## TiHgB2O6 (R-3): adjusting biaxial strain in the (0001) plane to obtain a required mean nearest-neighbour distance

This brief records a search for the biaxial strain in the (0001) plane that brings the mean nearest-neighbour distance of TiHgB2O6 (R-3) to 1.5453 Å, to within 0.0007 Å, using PBEsol as implemented in GPAW 26.7.0. The admissible settings are limited to -1.5, -0.75, 0, +0.75 and +1.5 %.

The search begins at 0 %, which gives 1.5382 Å. At this stage the result is too low. It is known that stretching a crystal usually moves its atoms apart. The search therefore moves to +0.75 %, where the value is 1.5416 Å. From the last two runs, a linear estimate puts the target at approximately +1.57 %. The nearest setting that can be used is +1.5 %, which gives 1.5452 Å. The target is thereby reached within the tolerance, which ends the search after a total of three runs.